Search for a target effective electron mass among crystals of space group R3m

I was looking for one among 13 crystals of space group R3m with an effective electron mass of 0.53 mₑ, to within 0.06 mₑ. Each candidate was calculated in turn in VASP 6.6.1 using PBE+D3(BJ). I started from the minimum direct gap values that earlier calculations had produced for the candidates:

| candidate | minimum direct gap (eV) |
|---|---|
| Al2AsP | 2.23 |
| K4PbSeC | 0.97 |
| LuTlPI | 2.33 |
| InBi3Se3S3 | 0.46 |
| InBi2SbS6 | 0.63 |
| AgAuCl2O8 | 1.34 |
| LiNO3 | 2.47 |
| LiPO3 | 3.34 |
| LiInNCl | 1.08 |
| ZnIn2S4 | 0.30 |
| MoAsF | 1.30 |
| Ga2PBr | 1.46 |
| LiAsO3 | 1.11 |

Earlier results for crystals of space group R3m showed that those with a larger minimum direct gap mostly had a larger effective electron mass, so I used that to guide the choice.

The first candidate was Ga2PBr, and its effective electron mass came out as 0.40 mₑ. That was too low, so I took a crystal with a larger minimum direct gap next: Al2AsP, with a minimum direct gap of 2.23 eV. It gave 0.32 mₑ. The step to Al2AsP led away from the target, against expectation, so the minimum direct gap did not tell the whole story. The search continued. Since the value was too low, I went for LuTlPI, with a larger minimum direct gap of 2.33 eV. It came out at 0.59 mₑ. The result was within the tolerance, so the search among the crystals ended here after three runs.